Among 8 crystals of space group I4/mmm that contain platinum, we seek one with a mean nearest-neighbour distance of 2.57 Å, allowing a deviation of 0.01 Å. Each candidate is calculated separately with EAM, using LAMMPS 22 Jul 2025. The following table lists the candidates together with their mean atomic masses, which were available beforehand.

```
candidate  mean atomic mass (u)
Ag5AuPt6                 158.90
Au2Pt                    196.34
Pt3Mo                    170.30
CuPt8                    180.47
NiCu2Pt                   95.22
Fe12PdPt3                 85.11
Co3Ni2Pt2                 97.76
Cu3Pt2                   116.16
```

Earlier results for crystals of space group I4/mmm that contain platinum show that those with a higher mean atomic mass mostly have a larger mean nearest-neighbour distance, and this guided the choice of candidates. The search begins with Au2Pt, and the calculation gives 2.82 Å. To bring the value down, the search turns to Cu3Pt2, which has a lower mean atomic mass of 116.16 u. Its result is 2.57 Å. With this the search ended, since this crystal meets the target of 2.57 Å, after two runs in total.